**Screening films with (11-20) faces that contain mercury for a set density of states near the Fermi level**

Here we ask which of 8 films with (11-20) faces that contain mercury comes within 0.1 states/eV per atom of a density of states near the Fermi level of 0.5 states/eV per atom. Calculations with PBEsol in the unnamed code are run for one candidate after another.

Earlier calculations give us a starting point: the mean nearest-neighbour distance of each candidate, shown in the table below.

```
candidate          crystal structure                     film  mean nearest-neighbour distance (Å)
Y4InAgHg2(11-20)                R-3m                    7.8 Å                                 3.09
Li4MgHg2Ge(11-20)                R3m                   11.4 Å                                 2.70
Ti4HgPbC2(11-20)               P-6m2                    7.8 Å                                 2.26
ThHg2(11-20)                       –   7 Å, Hg at the surface                                 3.03
Th3In4Hg2(11-20)                   –   7 Å, In at the surface                                 3.02
Th3Zn4Hg2(11-20)                   –   7 Å, Zn at the surface                                 2.84
Th3Cd4Hg2(11-20)                   –   7 Å, Cd at the surface                                 3.01
Al21Ag5Hg2(11-20)                  –  10 Å, Hg at the surface                                 2.74
```

We can use what earlier results tell us about films with (11-20) faces that contain mercury. In these, the ones with a larger mean nearest-neighbour distance mostly also have a higher density of states near the Fermi level, and this steers the search.

1. Our first calculation is for Y4InAgHg2(11-20), with a result of 1.1 states/eV per atom.
2. The result is above the target. We therefore move to a smaller mean nearest-neighbour distance and try Li4MgHg2Ge(11-20) (2.70 Å), which gives 0.3 states/eV per atom.
3. Drawing a straight line through the last two results, we expect the target near a mean nearest-neighbour distance of 2.80 Å. The closest remaining candidate is Th3Zn4Hg2(11-20), at 2.84 Å, which gives 1.1 states/eV per atom.
4. A straight line through the last two results puts the target at a mean nearest-neighbour distance of about 2.73 Å. Of the candidates left, Al21Ag5Hg2(11-20) comes nearest (2.74 Å), and it gives 0.4 states/eV per atom.

That makes this crystal the one we wanted, and the search is done.